The aim is to find, among 10 crystals that contain scandium, a crystal with a maximum zone-centre phonon frequency without LO shift of 258.71 cm⁻¹ within 20.00 cm⁻¹. Candidates are calculated one after another with PET-OMAD-S in UPET. Earlier calculations give the volume per atom for every candidate, as shown in the table.

```
candidate,structure,volume per atom (Å³)
CaSc2Sn2,P4mm,33.6
YScGa2N4,Cm,11.4
ScPd2Sn,Heusler,17.1
ScAu2,I4/mmm,17.8
ScAsS2,C2/c,21.1
ScGaIn2N4,R-3m,11.4
ScGaAg2,Heusler,17.1
Y6ScGaN8,C2/m,13.3
LaScSi,I4/mmm,24.3
Sc2AlGaN4,C2/m,10.0
```

The choice here is guided by earlier results for crystals that contain scandium: a larger volume per atom mostly comes with a lower maximum zone-centre phonon frequency without LO shift.

The first candidate is YScGa2N4, and its maximum zone-centre phonon frequency without LO shift comes out as 635.82 cm⁻¹. Since the value is too high, we turn to LaScSi, with a larger volume per atom of 24.3 Å³. The result is 306.39 cm⁻¹. The result lies above the target. The next candidate therefore has a larger volume per atom: CaSc2Sn2, at 33.6 Å³, which gives 250.45 cm⁻¹. The result is close enough to 258.71 cm⁻¹, so this crystal is the one the search was looking for.